We look for a crystal with a Young's modulus of 43.7 GPa, within 9.0 GPa, among 14 crystals of three elements. Candidates are calculated one at a time with PET-MAD-S 1.6, using UPET 0.3.1. For each candidate, the mean nearest-neighbour distance has been calculated before. These values are collected in the table below.

```
candidate         mean nearest-neighbour distance (Å)
Al8Cu3Ru (C222)                                2.5292
Mg3ZnSe4 (P-43m)                               2.5116
Ba2TiO4 (I4/mmm)                               2.2060
Au2SnSe3 (Imm2)                                2.5311
TiVSi2 (R-3m)                                  2.4551
CdAuSn2 (P-3m1)                                2.8509
GaAuS3 (Cc)                                    2.3365
Pb6As3P (R-3m)                                 2.9540
AlIn4As5 (R3m)                                 2.5807
V6BiSb3 (R3m)                                  2.6685
MoTeO6 (P4/mmm)                                1.8918
In3AsP2 (Pmn2_1)                               2.5695
Ba7CaPb16 (Pm)                                 3.2643
RuWO4 (Cmmm)                                   1.9561
```

The selection is guided by a trend seen in earlier results for crystals of three elements: a larger mean nearest-neighbour distance mostly comes with a lower Young's modulus.

A first calculation for Al8Cu3Ru gives a Young's modulus of 68.3 GPa.

Since the value is too high, the next choice is V6BiSb3, with a larger mean nearest-neighbour distance of 2.6685 Å. The result is 104.0 GPa.

With V6BiSb3, the value moved away from the target despite the rule of thumb, so the mean nearest-neighbour distance is not the whole story. The search carries on from here. Since the value is too high, the next choice is Pb6As3P, with a larger mean nearest-neighbour distance of 2.9540 Å. The result is 12.5 GPa.

A linear estimate from the last two results places the target near a mean nearest-neighbour distance of 2.8566 Å. The closest remaining candidate is CdAuSn2 (2.8509 Å), which gives 39.5 GPa.

This crystal meets the requirement, and the search ends here.